This part of the data set asks at which pressure the lattice parameter b of GaIn3P4 (Pmmm) reaches 3.7017 Å, within 0.0020 Å. The answer comes from calculations with PET-OMAD-S in UPET. The data set contains runs for 0, 1.5, 3 and 4.5 GPa, and for no other settings.

A first run is made at 0 GPa. It gives 3.7507 Å. We know that pressure usually shortens the lattice parameters. With the value so far too high, the next run is placed at 1.5 GPa. It gives 3.7301 Å. The last two runs define a straight line that meets the target at about 3.6 GPa. The nearest setting available is 3 GPa, where the calculation gives 3.7166 Å. Drawing a straight line through the last two results puts the target near 4.7 GPa. The closest setting that can be used is 4.5 GPa, and it gives 3.7028 Å. That lies close enough to the target of 3.7017 Å, so no further runs are needed.

Below, the runs described in this section are gathered in one table, kept in the order in which they were made.

```
pressure (GPa)	b (Å)
0	3.7507
1.5	3.7301
3	3.7166
4.5	3.7028
```